Finding the strain along [1-100] under uniaxial stress that gives Ba2LaTaO6 (R-3) a target volume per atom

At which strain along [1-100] under uniaxial stress does the volume per atom of Ba2LaTaO6 (R-3) reach 16.207 Å³, within 0.005 Å³? I answer this with r2SCAN calculations in the unnamed code. Runs were possible only at 0, +0.8, +1.6 and +2.4 %, so the answer is limited to these settings.

My first run is at 0 % and yields 16.197 Å³. Because stretching a crystal usually gives it more volume and the current value is too low, the next setting to try is +0.8 %. It gives 16.210 Å³.

This is within the tolerance, so I stopped after two runs. Exactly 16.207 Å³ would correspond to about +0.615 %, interpolated between the runs.